The search covers 11 crystals of three elements and seeks a band gap of 2.144 eV, within 0.200 eV. Each step is one PBEsol calculation in FLEUR MaX-R8.1. Structures had been relaxed with HSE06 before these calculations. Already known for every candidate is its mean atomic mass:

\begin{tabular}{lr}
\hline
candidate & mean atomic mass (u) \\
\hline
YBiO3 (P3m1) & 69.18 \\
LiInO2 (R-3m) & 38.44 \\
Sr2SiO4 (I4/mmm) & 38.19 \\
Ba4CaO5 (I4/m) & 66.94 \\
NbAuN2 (R-3m) & 79.47 \\
LiInS2 (R-3m) & 46.47 \\
AlCuTe2 (I-42d) & 86.43 \\
Ge4Te3Se (Cm) & 94.04 \\
AlCuSe2 (I-42d) & 62.12 \\
BaSiF6 (R-3m) & 34.93 \\
ZrPb2O4 (I4/mmm) & 81.37 \\
\hline
\end{tabular}

Earlier results for crystals of three elements show that those with a higher mean atomic mass mostly have a smaller band gap. This guides the choice.

1. For Sr2SiO4, the first candidate, the band gap is 4.117 eV.
2. Since the value is too high, the next candidate has a higher mean atomic mass: Ba4CaO5, with 66.94 u. Result: 2.107 eV.

The search is over: this is the crystal sought. Total: two runs.